Finding the strain along [111] under uniaxial stress at which Si3SnC4 (P-43m) reaches a target mean nearest-neighbour distance

We sought the strain along [111] under uniaxial stress at which the mean nearest-neighbour distance of Si3SnC4 (P-43m) reaches 1.927 Å, within 0.001 Å, using GFN1-xTB calculations in tblite 0.8.0. Within this study, runs can be made at -3.6, -2.4, -1.2 and 0 % and at no other setting.

A first calculation at 0 % results in 1.945 Å.

At this stage the result was too high. It is known that stretching a crystal usually moves its atoms apart, so -2.4 % was chosen next, giving 1.927 Å.

The result agrees with the target of 1.927 Å within the tolerance, so the search stopped here.